I look for the pressure at which the lattice parameter a of GeBi2Te2S2 (I-4m2) comes to 5.824 Å, within 0.010 Å, using r2SCAN in GPAW 26.7.0. I could only run the calculations at 0, 2, 4, 6 and 8 GPa.

At 0 GPa, the first result is 5.893 Å. The last result was too high. Since pressure usually shortens the lattice parameters, the target lies toward 4 GPa, and that run gave 5.767 Å. A straight line through the last two runs reaches the target at about 2.2 GPa. The nearest available setting is 2 GPa, which gives 5.825 Å. It meets the target of 5.824 Å within the tolerance, so I made no further runs.